To identify which of 13 crystals that contain aluminium had a minimum direct gap of 1.112 eV within 0.080 eV, the candidates were calculated individually with SCAN in GPAW 26.7.0. The atomic positions and cell shapes were taken from an earlier relaxation with PBE. The following table gives the mean atomic mass of each candidate, which was known before the search began.

```
candidate,structure,mean atomic mass (u)
LaYAl2O6,P4/mmm,38
AlGa2P3,Imm2,43
InAlN2,R-3m,42
ScAlN2,R-3m,25
ScAlN2,P4/mmm,25
AlGaInN3,P3m1,42
Al5GaAsP5,Cm,36
AlGaInP3,P3m1,51
AlIn5P6,P3m1,66
TaAlO4,Cmmm,45
Al3As2P,Imm2,44
AlGaInAs3,P3m1,73
AlGaIn2N4,P-42m,48
```

Earlier work on crystals that contain aluminium had shown a general tendency for a higher mean atomic mass to accompany a smaller minimum direct gap, and the search followed this tendency. ScAlN2 (P4/mmm) was calculated first, and its minimum direct gap was found to be 1.218 eV. The value lay above the target, so the search moved to a higher mean atomic mass. For Al5GaAsP5, with 36 u, the calculation gave 2.162 eV. The outcome for Al5GaAsP5 did not follow the rule of thumb, showing that the mean atomic mass was only a partial guide, and the search continued. Being too high, the result led to the choice of AlGaInP3, a crystal with a higher mean atomic mass of 51 u, which yielded 1.356 eV. To lower the result, a candidate with a higher mean atomic mass was selected, namely AlIn5P6 (66 u). It gave 1.061 eV. With this result the search was complete, as the crystal met the target.